At which thickness of a film with (10-10) faces does the density of states near the Fermi level of YAuSn (P6_3mc) reach 0.489 states/eV per atom, within 0.020 states/eV per atom? PBE calculations in SIESTA 5.4.2 answer this. The answer is limited to the computed settings, which are 4.1, 8.2, 12.2 and 16.3 Å.

The first run, at 12.2 Å, gives 0.449 states/eV per atom. The value lies below the target, and a probe at 16.3 Å follows to find the direction. It returns 0.364 states/eV per atom. The last step went the wrong way, so 8.2 Å, on the other side, is next. It gives 0.495 states/eV per atom. With this run the target of 0.489 states/eV per atom is reached within the tolerance, after three runs in all.